## Searching among point defects in crystals that contain nitrogen for a target defect formation energy

The question is which of 11 point defects in crystals that contain nitrogen reaches a defect formation energy of 1.28 eV, to within 0.30 eV. Each candidate is calculated in turn using SevenNet-l3i5+D3(BJ) in SevenNet.

Earlier calculations give the following values of outward shift of the neighbours for the candidates.

```
candidate,crystal structure,defect,mean outward shift of neighbours (Å)
InAlN2,I-42d,"N vacancy, cell of 31 atoms",0.2
Y3Sc4InN8,Pmmm,"Y vacancy (site 2 of 3), cell of 31 atoms",0.1
AlGaIn3N5,R3m,"In vacancy (site 2 of 3), cell of 29 atoms",0.0
Mg2GeSnN4,Pc,"N vacancy (site 2 of 4), cell of 31 atoms",0.0
HfSiGe4N8,C2/m,"N vacancy (next to 3 Ge and 1 Hf), cell of 27 atoms",-0.1
In4PN3,P-43m,"P vacancy, cell of 31 atoms",-0.3
Sc2Al2InN5,R3m,"Al-on-In antisite, cell of 40 atoms",-0.1
AlGaIn2N4,P3m1,"Ga vacancy, cell of 31 atoms",0.2
Hf3Si3N8,R3,"N vacancy (next to 3 Si), cell of 27 atoms",0.0
Sc2Al3InN6,Cm,"N vacancy (next to 2 Al, 2 In and 2 Sc), cell of 35 atoms",-0.1
Zr2N2O,P2_1/m,"Zr vacancy (4-fold site), cell of 39 atoms",0.1
```

For point defects in crystals that contain nitrogen, earlier results show that a larger outward shift of the neighbours mostly goes with a higher defect formation energy, and the choice of candidates followed this trend.

The first calculation, for the Y vacancy in Y3Sc4InN8, gives 8.37 eV. The value lies above the target. The next candidate, the N vacancy in HfSiGe4N8, has a smaller outward shift of the neighbours of -0.1 Å and gives 1.51 eV. The search stopped here, since this crystal gives the required value within the tolerance.